At what biaxial strain in the (0001) plane does the volume per atom of CoNi2Cu2 (R3m) reach 10.717 Å³, within 0.010 Å³? Calculations with PBEsol in VASP answer this. Calculations can be run at -1.5, -1, -0.5 and 0 % and at no other settings.

The first run, at -0.5 %, gives 10.642 Å³. The value so far is too low. It is known that stretching a crystal usually gives it more volume. The next setting is therefore 0 %. It gives 10.715 Å³. This is within the tolerance of the target. The search ends.